### Effect of thickness of a hydrogen-capped film with (010) faces on the band gap of Si7Ge (Cmm2), with a target value in view

Question: what thickness of a hydrogen-capped film with (010) faces gives Si7Ge (Cmm2) a band gap of 1.0 eV, within 0.1 eV? The runs below use PBE as implemented in GPAW 26.7.0. Available settings: 4.7, 9.5, 14.2 and 19 Å. Calculations at other settings are not possible.

My first run is at 9.5 Å. It gives 0.7 eV.

That is too low, and one run does not show which way to go, so I try 19 Å. It gives 0.4 eV.

The last step went the wrong way, so I try 4.7 Å, on the other side. It gives 1.1 eV.

This result lies within the tolerance of the target, and I stop after three runs.